Crystals of space group Cm that contain sulfur screened by effective hole mass

Among 13 crystals of space group Cm that contain sulfur, one is sought whose effective hole mass lies within 0.010 mₑ of 0.274 mₑ. Each candidate is calculated in turn with PBE in VASP 6.6.1. Earlier calculations give the following values of minimum direct gap for the candidates.

```json
[
  {"candidate": "Mg6Te5S", "minimum direct gap (eV)": 1.99},
  {"candidate": "ZnCd4HgS6", "minimum direct gap (eV)": 0.79},
  {"candidate": "Ga4TeSe2S", "minimum direct gap (eV)": 0.92},
  {"candidate": "Y4S5O", "minimum direct gap (eV)": 2.27},
  {"candidate": "Zn2Cd3HgS6", "minimum direct gap (eV)": 0.88},
  {"candidate": "Be3HgS4", "minimum direct gap (eV)": 1.83},
  {"candidate": "MgZn5S6", "minimum direct gap (eV)": 2.20},
  {"candidate": "ZnCd5S6", "minimum direct gap (eV)": 1.12},
  {"candidate": "Zn2Cd2HgS5", "minimum direct gap (eV)": 0.87},
  {"candidate": "BeCdSeS", "minimum direct gap (eV)": 1.66},
  {"candidate": "Cd6Te3Se2S", "minimum direct gap (eV)": 0.30},
  {"candidate": "Zn5Cd5Se8S2", "minimum direct gap (eV)": 0.64},
  {"candidate": "Zn6TeS5", "minimum direct gap (eV)": 0.75}
]
```

Earlier work on crystals of space group Cm that contain sulfur shows that a larger minimum direct gap is mostly found together with a larger effective hole mass, and this is used to direct the search.

The calculation of Zn5Cd5Se8S2, as first candidate, yields 0.247 mₑ. The result falls short of the target. The next candidate therefore has a larger minimum direct gap: ZnCd4HgS6 (0.79 eV), which gives 0.256 mₑ. A straight line through the last two results puts the target at a minimum direct gap of about 1.09 eV. Of the remaining candidates, ZnCd5S6 (1.12 eV) comes nearest, and it gives 0.304 mₑ. Estimate (straight line through the last two results): minimum direct gap about 0.91 eV. Nearest remaining: Ga4TeSe2S (0.92 eV). Result: 0.346 mₑ. Deviation from the rule for Ga4TeSe2S: result further from target. The minimum direct gap is not all that counts. Search continued. Since the value lies above the target, Zn2Cd2HgS5 is chosen for its smaller minimum direct gap of 0.87 eV. Its result is 0.273 mₑ. This crystal is therefore the one sought, and no further candidates are examined.